## Finding the pressure that gives Al2Ru (Fddd) the wanted lattice parameter a

The goal is a lattice parameter a of 4.6764 Å for Al2Ru (Fddd), within 0.0030 Å. We change the pressure and calculate the lattice parameter a with revTPSS, using VASP. The available settings are 0, 2, 4 and 8 GPa. No other values can be used.

Run 1 is at 0 GPa. We get 4.7078 Å. The value so far is too high. Since pressure usually shortens the lattice parameters, we move to 4 GPa. It gives 4.6749 Å. This lies within the tolerance. The search took two runs. By interpolation between the runs, the value 4.6764 Å lies at about 3.82 GPa.